The question addressed was which of 12 crystals that contain tin would have a shear modulus of 127 GPa with a tolerance of 3 GPa. Calculations with MACE-MPA-0 in MACE were performed on one candidate at a time. The table below gives the mean nearest-neighbour distance of every candidate, as known from previous calculations.

| candidate | structure | mean nearest-neighbour distance (Å) |
|---|---|---|
| Cs4SnPb3Br12 | Im-3m | 3.23 |
| ZnGeSn2O6 | R3 | 2.11 |
| SnO2 | Pbcn | 2.06 |
| ZnSn2PbO6 | R3 | 2.13 |
| HfWSn2O8 | Pmmm | 2.09 |
| SiGeSn2 | Pmm2 | 2.55 |
| GeSnPb4C4 | Imm2 | 2.32 |
| La3Sn2N3O4 | Immm | 2.22 |
| AuPdSnBi | P3m1 | 2.79 |
| CoNiPd2Si2Sn2 | Pm | 2.39 |
| Si4SnC5 | R3m | 1.92 |
| AuRhSn2 | P-3m1 | 2.73 |

Earlier work on crystals that contain tin had shown a general tendency for a larger mean nearest-neighbour distance to accompany a lower shear modulus, and the search followed this tendency.

For GeSnPb4C4, the first candidate, the calculated shear modulus was 13 GPa.

As the value fell short of the target, the next candidate was SnO2, whose mean nearest-neighbour distance was smaller at 2.06 Å. The result was 82 GPa.

Being too low, the result led to the choice of Si4SnC5, a crystal with a smaller mean nearest-neighbour distance of 1.92 Å, which yielded 125 GPa.

With this result the search was complete, as the crystal met the target.